### The share of Se replaced by S required for a set transverse speed of sound in Ga2TeSe2 (I4_1md)

Exercise: at which share of Se replaced by S does the transverse speed of sound of Ga2TeSe2 (I4_1md) reach 2.03 km/s, within 0.02 km/s? We answer this with PET-MAD-S 1.6 calculations in UPET. Consider only 0, 25, 50, 75 and 100 %, since runs at any other setting are not possible here.

At 50 %, the calculation yields 2.12 km/s.

Since the value is too high and one run does not fix the direction, a second point is taken at 0 %. It gives 1.96 km/s.

From the last two runs, a linear estimate gives 22 %. The run at the nearest setting, 25 %, yields 2.03 km/s.

The value is accepted. In total, three runs were made.